The candidates are 10 crystals that contain barium. The goal is a volume per atom of 13.909 Å³, within 0.200 Å³. Each candidate is calculated separately with MACE-MPA-0 in MACE.

Each candidate's mean atomic mass is available before the search starts. The values are as follows.

| candidate | mean atomic mass (u) |
|---|---|
| Ba4Ti5PbO15 (P4/mmm) | 49 |
| Ba2Ca2HgPd3O8 (P4/mmm) | 63 |
| BaPbO3 (cubic perovskite) | 79 |
| BaSnO3 (R32) | 61 |
| BaSi3GeO9 (P-6c2) | 31 |
| Ba3Zr2Te7 (I4/mmm) | 124 |
| BaSr2Sn4PbO12 (I4/mmm) | 59 |
| Ba2Au3Bi3O8 (R32) | 101 |
| BaSrCaMgSi2O8 (P3m1) | 34 |
| Ba2ZnMoO6 (Fm-3m) | 53 |

For crystals that contain barium, earlier results show a trend. Where the mean atomic mass is higher, the volume per atom is mostly larger. The choice of candidates follows this trend.

The search starts with BaSrCaMgSi2O8. The result is 13.208 Å³. The result lies below the target. The search moves to a higher mean atomic mass. The next candidate is Ba4Ti5PbO15, with 49 u. It yields 13.001 Å³. For Ba4Ti5PbO15, the value went the wrong way. The mean atomic mass alone does not determine the result. The search goes on. Since the value is too low, the next crystal needs a higher mean atomic mass. Ba2ZnMoO6 has a mean atomic mass of 53 u. Its calculated value is 13.931 Å³. This crystal meets the tolerance. The search among candidates is complete.